Calculations with PET-MAD-S 1.6+D3(BJ) in UPET are used to find the biaxial strain in the (0001) plane at which AlCuTe2 (P3m1) attains a strain normal to the plane of -0.318 %, to within 0.060 %. Calculations are available only at the settings -1, -0.5, +0.5 and +1 %.

A first calculation at -0.5 % yields 0.286 %. It is known that a crystal that is stretched in a plane usually gets thinner across it. As the result so far is too high, the search moves to +1 %, where the value is -0.544 %. A linear estimate from the last two results places the target near +0.59 %. The closest setting available, +0.5 %, yields -0.282 %. The target of -0.318 % is thereby met within the tolerance, and the search ends after three runs.